Among 8 cobalt-doped crystals, we look for a gap between filled and empty levels of 0.249 eV, with a tolerance of 0.020 eV. The gap between filled and empty levels is calculated with rVV10 in the unnamed plane-wave code, one crystal after another. The change in volume per atom of each candidate is known from previous calculations and is given in the table.

```json
[
  {"candidate": "Sb2S3", "crystal structure": "Pnma", "defect": "Co-doped, cell of 40 atoms", "change in volume (%)": -1.2},
  {"candidate": "SnSe2", "crystal structure": "CdI2 type", "defect": "Co-doped, cell of 27 atoms", "change in volume (%)": -3.2},
  {"candidate": "CrCl3", "crystal structure": "R-3", "defect": "Co-doped, cell of 32 atoms", "change in volume (%)": -1.0},
  {"candidate": "GeSe", "crystal structure": "Pnma", "defect": "Co-doped, cell of 32 atoms", "change in volume (%)": -0.5},
  {"candidate": "GaSe", "crystal structure": "P-6m2", "defect": "Co-doped, cell of 32 atoms", "change in volume (%)": -1.4},
  {"candidate": "NiO2", "crystal structure": "CdI2 type", "defect": "Co-doped, cell of 54 atoms", "change in volume (%)": -0.1},
  {"candidate": "HfS2", "crystal structure": "CdI2 type", "defect": "Co-doped, cell of 27 atoms", "change in volume (%)": -3.6},
  {"candidate": "SnS2", "crystal structure": "CdI2 type", "defect": "Co-doped, cell of 27 atoms", "change in volume (%)": -5.0}
]
```

Among cobalt-doped crystals, a larger change in volume per atom has in earlier results mostly gone with a larger gap between filled and empty levels, and we use this to pick the next candidate.

For Co-doped SnSe2, the first candidate, the gap between filled and empty levels is 0.000 eV. This is too low, so we go to a crystal with a larger change in volume per atom: Co-doped GaSe, whose change in volume per atom is -1.4 %. It gives 0.053 eV. That falls short. A crystal with a larger change in volume per atom is next, namely Co-doped GeSe at -0.5 %, giving 0.168 eV. We need a higher value, so we choose Co-doped NiO2 with its larger change in volume per atom of -0.1 %. It gives 0.248 eV. This is the crystal we were after, which ends the search after four runs.